The ionisation energy of TlI (single layer) was to be brought to 5.95 eV, within 0.01 eV, by choice of the biaxial strain in its plane. The runs used HSE06@PBE in GPAW. The crystal structures had been relaxed with PBE beforehand. The set of settings was fixed in advance at 0, +0.5, +1 and +2 %, so runs could be made at these values only.

The first run, at 0 %, gave 5.79 eV. With the first run already at the end of the available settings and its result too low, only one side was left to search. The run at +0.5 % followed and gave 5.83 eV.

The last two runs, joined by a straight line, met the target near +2.00 %. The next run used +2 %, as near as was available, and gave 5.95 eV. This was close enough to 5.95 eV, and the search was closed after three runs.